## Crystals of three elements and their effective electron masses: finding a match

We're looking among 9 crystals of three elements for one with an effective electron mass of 1.45 mₑ, give or take 0.04 mₑ. Each candidate is calculated with PBEsol in VASP, one after the other. Earlier calculations give us the band gap for each candidate. They are collected here:

| candidate | structure | band gap (eV) |
|---|---|---|
| PbSb2O6 | P-31m | 1.90 |
| TiZnO3 | C2/m | 3.02 |
| Ca2SeS | P4/mmm | 2.00 |
| TaCoSn | half-Heusler | 1.05 |
| Rb4GeS4 | P-43m | 2.22 |
| ZrSnO3 | R3m | 2.67 |
| Mg3CdO4 | P3m1 | 1.17 |
| Na2LiF3 | Immm | 6.63 |
| ZrHf3Se8 | I-42m | 0.56 |

Earlier results for crystals of three elements show that those with a larger band gap mostly have a larger effective electron mass. That gives us a way to choose the next candidate.

So we try ZrHf3Se8 first, and the effective electron mass is 0.16 mₑ. We're under the target, so the next candidate should have a larger band gap. TiZnO3 has 3.02 eV, and it comes out at 1.43 mₑ. That meets the target of 1.45 mₑ within the tolerance, so this crystal is the answer. The search took two runs.